Sought: the biaxial strain in the (11-20) plane at which Zr2WMo3N6 (P3m1) has a density of 9.969 g/cm³, within 0.020 g/cm³. Calculations with PBEsol in VASP 6.6.1. The available settings are limited to -2, -1, 0, +1 and +2 %.

The first run, at 0 %, gives 9.732 g/cm³. The value so far is too low. Since stretching a crystal usually lowers its density, the next setting is -2 %, which gives 9.973 g/cm³. The search is complete after two runs, as this result lies within tolerance.